### Dependence of the volume per atom of TiMo3CN3 (P3m1) on the biaxial strain in the (11-20) plane and choice of a working point

The aim of this experiment is to find the biaxial strain in the (11-20) plane at which TiMo3CN3 (P3m1) has a volume per atom of 10.136 Å³, with a tolerance of 0.010 Å³. The runs use SevenNet-0 in SevenNet 0.13.0. Within this protocol, a run can be made at each of -2.25, -1.5, -0.75 and 0 %, and at no setting outside this list.

We begin at −2.25 %, which yields 10.064 Å³. Because stretching a crystal usually gives it more volume, a result that is too low tells us which side to search next. The protocol takes −0.75 % and obtains 10.206 Å³.

The last two runs, joined by a straight line, point to roughly −1.49 %. The closest setting that can be used is −1.5 %, and it yields 10.133 Å³. This value satisfies the tolerance, so the protocol stops at this point.

For reference, every run from the steps above is collected here in the order it was made.

| strain (%) | volume per atom (Å³) |
|---|---|
| −2.25 | 10.064 |
| −0.75 | 10.206 |
| −1.5 | 10.133 |